A search over point defects in crystals that contain titanium for a chosen defect formation energy

We search 13 point defects in crystals that contain titanium for a defect formation energy of 2.811 eV, allowing a deviation of 0.200 eV. The calculations, one candidate at a time, use MACE-MPA-0 in MACE.

The following table shows the outward shift of the neighbours for each candidate, as obtained in earlier calculations.

| candidate | crystal structure | defect | mean outward shift of neighbours (Å) |
|---|---|---|---|
| BaSrTiO4 | I4mm | O vacancy (site 1 of 3), cell of 34 atoms | 0.22 |
| ZrTiPb2O6 | P4mm | O vacancy (next to 1 Zr), cell of 29 atoms | 0.46 |
| ZrTi5N6 | C2/m | Ti vacancy (site 2 of 3), cell of 35 atoms | 0.07 |
| TiSiO4 | F-43m | Si-on-Ti antisite, cell of 24 atoms | -0.16 |
| Ti4TaC4 | I4/m | Ta vacancy, cell of 35 atoms | 0.05 |
| Ti2WSi6 | C222 | W vacancy, cell of 35 atoms | -0.06 |
| TiNbAl2Ru4 | R-3m | Nb-on-Ti antisite, cell of 32 atoms | 0.01 |
| Ti3Ta3C4N2 | P4mm | C vacancy (site 3 of 4), cell of 47 atoms | 0.09 |
| HfTiO4 | P2_1 | O vacancy (site 1 of 4), cell of 23 atoms | 0.10 |
| BaTiO3 | P4mm | Ba vacancy, −1% biaxial strain in the (001) plane, cell of 29 atoms | 0.07 |
| Hf7TiC4N4 | Pmm2 | N-on-C antisite (next to 4 Hf and 2 Ti), cell of 32 atoms | 0.02 |
| Ti3CoNi4Si4 | Pm | Ni vacancy (site 4 of 4), cell of 23 atoms | -0.01 |
| TiCoNiSi6 | P3m1 | Ti vacancy, cell of 35 atoms | -0.08 |

We can guide the search with a trend seen in earlier results for point defects in crystals that contain titanium: where the outward shift of the neighbours is larger, the defect formation energy is mostly higher as well. As a first candidate we take the Ta vacancy in Ti4TaC4, which gives 4.273 eV. Since we are above the target, the next candidate should have a smaller outward shift of the neighbours. We choose the W vacancy in Ti2WSi6, whose outward shift of the neighbours is -0.06 Å, and get 3.418 eV. A straight line through the last two results puts the target at an outward shift of the neighbours of about -0.14 Å. Nearest remaining: the Si-on-Ti antisite in TiSiO4 (-0.16 Å), which gives 1.071 eV. From the last two results, a linear estimate gives an outward shift of the neighbours of roughly -0.09 Å. Among the candidates left, the Ti vacancy in TiCoNiSi6 is nearest with -0.08 Å. The result is 2.800 eV. This matches the target of 2.811 eV, so the search stops after four runs.